Finding the pressure that gives AlBiO3 (cubic perovskite) a set band gap

VASP 6.6.1 calculations with r2SCAN guide the search. The target is a band gap of 2.267 eV for AlBiO3 (cubic perovskite), within 0.009 eV. We vary the pressure. Only a fixed set of settings is available: 0, 2.5, 5 and 10 GPa.

The search starts at 0 GPa, with a result of 2.082 eV. With the first run placed at the extreme end of the range and its result too low, the search could only move in one direction. 2.5 GPa was therefore tried next, giving 2.130 eV. The linear estimate from the last two runs is about 9.6 GPa. The nearest setting we can use is 10 GPa. The result is 2.265 eV. This is close enough. We end the search here.